### Finding the biaxial strain in the (0001) plane that gives GaIn3Se3S (P3m1) a chosen in-plane stress

The task is to find the biaxial strain in the (0001) plane that brings the in-plane stress of GaIn3Se3S (P3m1) to -2.008 GPa, within 0.200 GPa. Each run is an r2SCAN+D3(BJ) calculation in VASP. Runs are available only at -2, -1, +1 and +2 %.

First run: at +1 %, the result is 0.907 GPa. At this point the value is too high. A known fact helps here: more stretching needs more tensile stress. It points the search toward -2 %. The value for -2 % is -2.122 GPa. This falls within the tolerance. No further runs are needed.